**Crystals of space group Imm2 screened for a given maximum zone-centre phonon frequency without LO shift**

The task was to find which of 12 crystals of space group Imm2 had a maximum zone-centre phonon frequency without LO shift of 1074.45 cm⁻¹, within 20.00 cm⁻¹. The maximum zone-centre phonon frequency without LO shift was calculated with PET-OMAD-S in UPET for one candidate at a time. The mean nearest-neighbour distance of each candidate was already known from earlier calculations and is listed below.

| candidate | mean nearest-neighbour distance (Å) |
|---|---|
| NbW2Mo | 2.733 |
| Ti2RuMoN2 | 2.063 |
| Al2InSb3 | 2.687 |
| TaNbC2 | 2.254 |
| Zn3Hg2SeS4 | 2.385 |
| YScGaN3 | 2.190 |
| MgCd4Se4S | 2.582 |
| TiVW2N2 | 2.026 |
| Si4Ge5Sn | 2.416 |
| Ga3Sb2As | 2.523 |
| Al5SbAs4 | 2.478 |
| LiAgB2C2 | 1.866 |

We used a trend seen in earlier results for crystals of space group Imm2: a larger mean nearest-neighbour distance mostly went with a lower maximum zone-centre phonon frequency without LO shift.

The search began with Al5SbAs4. Its maximum zone-centre phonon frequency without LO shift was calculated as 356.67 cm⁻¹. Because the last result was too low, LiAgB2C2, with a smaller mean nearest-neighbour distance of 1.866 Å, was calculated next and gave 1071.28 cm⁻¹. With this result close enough to 1074.45 cm⁻¹, the search among the crystals was complete.